Among 10 crystals of space group P3m1 that contain platinum, we look for a density of states near the Fermi level of 0.230 states/eV per atom within 0.050 states/eV per atom, calculating one candidate after another with PBEsol in SIESTA 5.4.2.

For every candidate, the mean atomic mass is known beforehand and given below.

| candidate | mean atomic mass (u) |
|---|---|
| CoCuPt | 106 |
| NiPt2Rh | 138 |
| Ti2AlPt | 79 |
| PtTeSe | 134 |
| CoNiPt2 | 127 |
| Ni3PtSiGe | 79 |
| NiPdPt | 120 |
| CoNiPt | 104 |
| Al3CuPt | 68 |
| Ta4PtSnC4 | 109 |

For crystals of space group P3m1 that contain platinum, earlier results link a higher mean atomic mass to a higher density of states near the Fermi level in most cases. Candidates are picked with this in mind.

Starting with CoCuPt, we obtain 0.926 states/eV per atom.

Too high. The next choice is Al3CuPt, whose mean atomic mass of 68 u is lower, and its result is 0.198 states/eV per atom.

The result is close enough to 0.230 states/eV per atom, and this crystal completes the search.